Using biaxial strain in the (0001) plane to steer Ga3InSe4 (P3m1) toward a chosen band gap

Target: a band gap of 1.55 eV for Ga3InSe4 (P3m1), with a tolerance of 0.04 eV. The setting to vary is the biaxial strain in the (0001) plane, and the calculations use r2SCAN+rVV10 in the unnamed code. We can only run the calculations at -2, -1, 0, +1 and +2 %.

At 0 %, the first result is 1.13 eV.

That is too low. One run does not show which way to go, so a second run follows at +2 %. It gives 0.68 eV.

From the last two runs, a linear estimate points to -1.9 %. Rounding to the nearest available setting, we run at -2 % and obtain 1.54 eV.

This is within the tolerance, so the search ends here.